## Adjusting strain along [001] under uniaxial stress to reach a specified uniaxial stress in AgPtMo2 (Pmm2)

Target: a uniaxial stress of -2.9 GPa (tolerance 0.6 GPa) for AgPtMo2 (Pmm2), to be reached by adjusting the strain along [001] under uniaxial stress. Method PET-OMAD-S, code UPET. Runs are possible at -2, -1, +1 and +2 % only.

Starting at -2 % gives -6.5 GPa.

Because more stretching needs more tensile stress, a value that is too low calls for a move toward -1 %. That run gives -3.2 GPa.

This meets the target: -1 % gives -3.2 GPa.